We sought the crystal among 11 single layers that contain sulfur whose in-plane Young's modulus is 16.33 N/m, within 2.00 N/m. The in-plane Young's modulus was calculated for one candidate at a time with CHGNet 0.3.0 in the chgnet package. For each candidate, the mean nearest-neighbour distance has been calculated previously. The values are collected below.

```
candidate  mean nearest-neighbour distance (Å)
GaAgSeS                                  2.462
TiTeS                                    2.556
SnS2                                     2.602
Nb2Se3S                                  2.554
PbS                                      2.883
SnSeS                                    2.650
Bi2S3                                    2.787
SnTeS                                    2.754
ReSeS                                    2.431
WS2                                      2.407
W2Se3S                                   2.485
```

For single layers that contain sulfur, earlier results indicate that the in-plane Young's modulus is mostly lower where the mean nearest-neighbour distance is larger. The choice of candidates follows this trend.

The first candidate was ReSeS, with an in-plane Young's modulus of 40.55 N/m. Since the value was above the target, we chose a crystal with a larger mean nearest-neighbour distance. The choice was SnS2, at 2.602 Å, which gave 28.53 N/m. From the last two results, a linear estimate puts the target at a mean nearest-neighbour distance of roughly 2.776 Å. Among those left, Bi2S3 is nearest with 2.787 Å. It yielded 18.76 N/m. Drawing a straight line through the last two results gives a mean nearest-neighbour distance of about 2.833 Å for the target. We chose PbS, at 2.883 Å, and obtained 17.07 N/m. It is therefore the crystal that was looked for. The search required four runs.